## ZnAl3GaCdO8 (R3m): adjusting biaxial strain in the (0001) plane to reach a set minimum direct gap

This search aimed to find the biaxial strain in the (0001) plane that brings the minimum direct gap of ZnAl3GaCdO8 (R3m) to 2.918 eV, within 0.004 eV. All runs used PBEsol in SIESTA. Runs were only possible at -1.5, -0.75, 0, +0.75 and +1.5 %.

The first run, at 0 %, gave 2.892 eV. Because the value was too low and one run gave no direction, we made a second run at -1.5 %. It came out at 2.917 eV. With that, the target was met and the search was closed.